For LiCdPt6 (P4/mmm) we search for the share of Pt replaced by Pd that gives a density of 17.376 g/cm³ within 0.400 g/cm³. Each run is a PET-OMat-S calculation in UPET 0.3.1. The setup allows runs at 0, 25, 58.3, 83.3 and 100 % and at nothing in between.

A first calculation at 58.3 % yields 13.121 g/cm³. Too low, but one point says nothing about the direction. A second run at 83.3 % gives 11.324 g/cm³. Since the last step took us further off, the next setting is 0 %, on the opposite side. It yields 17.235 g/cm³. That is close enough to 17.376 g/cm³ to count, so the search ends after three runs.